Which strain along [111] under uniaxial stress gives HgTe (zinc blende) a mean nearest-neighbour distance of 2.822 Å within 0.001 Å? Calculations with r2SCAN+rVV10 in the unnamed plane-wave code answer this. Calculations are available only at -1, 0, +1 and +2 %.

At 0 %, the first calculation yields 2.826 Å. Because stretching a crystal usually moves its atoms apart, a value that is too high points to -1 % as the next setting. That run gives 2.821 Å. That matches the target of 2.822 Å within the tolerance, and the search stops here. Between the runs, interpolation gives about -0.80 % for exactly 2.822 Å.